Matching a set formation energy within a group of crystals of space group Pm

We look among 10 crystals of space group Pm for a formation energy of -0.772 eV/atom within 0.030 eV/atom, calculating one candidate after another with rev-vdW-DF2 in VASP.

Known mean atomic mass of each candidate:

| candidate | mean atomic mass (u) |
|---|---|
| TaSnSeS3 | 79.14 |
| MoSn3Te2Se6 | 98.43 |
| Sn4Te7S | 116.67 |
| PtSnSe2S2 | 89.31 |
| ReSnTe2Se2 | 119.68 |
| ReTeS | 115.29 |
| W2TeSe2S | 114.21 |
| NbW3Se2S6 | 82.89 |
| W4Te7Se | 142.29 |
| WMo3TeSe3S4 | 80.37 |

In earlier results for crystals of space group Pm, mean atomic masses and formation energies mostly rise together, a higher mean atomic mass going with a higher formation energy. This guides the choice.

For W4Te7Se, tried first, the formation energy comes out at -0.105 eV/atom. Too high, hence MoSn3Te2Se6, with mean atomic mass 98.43 u, which is lower. It gives -0.219 eV/atom. Too high. Next is WMo3TeSe3S4, whose mean atomic mass is lower (80.37 u). Result: -0.774 eV/atom. This is the crystal sought. The search took three runs.